**Matching a required Debye temperature within a set of crystals that contain germanium**

Candidates: 10 crystals that contain germanium. Wanted: a Debye temperature of 260.27 K, allowing 10.00 K. Each is calculated in turn with PET-MAD-S 1.6 in UPET.

The candidates and their volumes per atom, known from earlier runs:

```
candidate	volume per atom (Å³)
Ge4Sn4Te7Se (Cm)	30.45
YPdGe (half-Heusler)	21.78
GeSn4C3 (P-43m)	18.83
W2MoSi5Ge (I4mm)	13.59
TiMoSi2Ge2 (F222)	14.36
HfCd2GeO6 (R3)	12.16
Sr2AuPd3Ge4 (C222)	20.17
Ta2SiGe2PbC2 (P2)	19.01
ZrTi3Si3Ge (Pm)	15.86
W3MoSi7Ge (Pmm2)	13.53
```

In earlier results for crystals that contain germanium, a lower Debye temperature was mostly found together with a larger volume per atom. This steers the choice. First candidate: W2MoSi5Ge, Debye temperature 587.05 K. Too high, so next a crystal with a larger volume per atom: YPdGe (volume per atom 21.78 Å³), which gives 253.91 K. Match found: this is the crystal that was looked for. Search closed.